For Al2O3 (R-3c), what biaxial strain in the (0001) plane gives a strain normal to the plane of 0.838 % within 0.080 %? Calculations with PBE, done in GPAW 26.7.0, will tell us. The available settings are -1.6, -0.8, +0.8 and +1.6 %. Any answer therefore has to be one of these values.

A first run at -0.8 % returns 0.397 %. The result so far is too low. Since a crystal that is stretched in a plane usually gets thinner across it, the next setting should lie on the side that corrects this, so we ran -1.6 %, which gave 0.802 %. That is close enough to the target of 0.838 %, and no further runs were needed. In total the search took two runs.